### On the pressure at which Ir (fcc) attains a set volume per atom

At which pressure does the volume per atom of Ir (fcc) come to 14.00 Å³, within 0.02 Å³? Calculations with MEAM, run in LAMMPS, are used to answer this. The available settings are limited to 0, 4, 8 and 12 GPa.

The search begins at 0 GPa, which gives 14.16 Å³.

So far the result is too high. It is known that pressure lowers the volume per atom. The next setting was therefore 4 GPa, which gave 14.01 Å³. The target of 14.00 Å³ is met within the tolerance. The search is complete after two runs.